## Finding a crystal with a given electronic permittivity among crystals of space group P-3m1

The search covers 11 crystals of space group P-3m1. The goal is an electronic permittivity within 0.10 of 6.07, computed with LDA in VASP for one candidate after another.

Each candidate's minimum direct gap is already available from earlier calculations, as shown here.

```
candidate  minimum direct gap (eV)
Sr2CaF6                       7.03
Mg2ZnO3                       3.43
Lu2O3                         4.48
Ca5ZnO6                       3.56
Ca2ZnO3                       3.56
Ca2CdO3                       2.88
ScGaCu2O4                     1.75
LaYO3                         3.65
Y2O3                          4.65
BaCa2Sb2                      1.32
ScAlCu2O4                     2.15
```

The choice follows a trend from earlier results for crystals of space group P-3m1: where the minimum direct gap is larger, the electronic permittivity is mostly lower.

The first calculation, for Ca5ZnO6, gives an electronic permittivity of 4.09. The result lies below the target. A crystal with a smaller minimum direct gap comes next, BaCa2Sb2 (1.32 eV), and gives 8.41. A linear estimate from the last two results places the target near a minimum direct gap of 2.53 eV. The closest candidate left is Ca2CdO3, at 2.88 eV, which yields 4.39. A straight line through the two latest results reaches the target at a minimum direct gap near 2.23 eV. ScAlCu2O4 has the closest minimum direct gap of the remaining crystals, 2.15 eV, and yields 5.90. Drawing a straight line through the last two points gives a minimum direct gap of about 2.07 eV for the target. ScGaCu2O4, with 1.75 eV, is the nearest remaining candidate and gives 6.05. This crystal is the match, and the search concludes.